## Finding the pressure that gives CaF2 (fluorite) a chosen band gap

This search looks for the pressure that gives CaF2 (fluorite) a band gap of 8.39 eV, to within 0.02 eV. Each run is an r2SCAN calculation in VASP 6.6.1. Runs can be made at 0, 2, 4 and 8 GPa only.

At 4 GPa, the first result is 8.19 eV. The value is too low. With only one run, the direction is unclear. A run at 2 GPa gives 8.07 eV. By a linear estimate, the target lies at about 7.3 GPa. The run is made at 8 GPa, the nearest possible setting. It yields 8.40 eV. This is within the tolerance, and the search ended.